We determine, with PBE in VASP, the strain along [110] under uniaxial stress at which YSc2InN4 (I4/mmm) attains a minimum direct gap of 0.637 eV to within 0.005 eV. The accessible settings are restricted to -2.4, -1.6, -0.8 and 0 %.

The first run, at 0 %, gives 0.700 eV. The opening run at an extreme setting came out too high, which leaves settings on one side only. At −0.8 %, the value is 0.671 eV. The last two results, joined by a straight line, meet the target near −1.74 %. At −1.6 %, the closest available setting, the value is 0.638 eV. This is within tolerance, and the search ends.